# Choice of share of Sn replaced by In for a required lattice parameter a in Ge2Sn2C (Cm)

We need the share of Sn replaced by In that brings the lattice parameter a of Ge2Sn2C (Cm) to 12.9757 Å, within 0.0008 Å. Runs are made with PET-MAD-S 1.6 in UPET. We can run at 0, 8.33, 12.5 and 25 % and at no other setting.

First run, at 8.33 %: 12.9735 Å. That is too low. One run does not show which way to go, so a second run is made at 12.5 %. It gives 12.9657 Å. The change made it worse. We reverse and run at 0 %. It gives 12.9754 Å. The target was 12.9757 Å. This result is within the tolerance, so the search stops.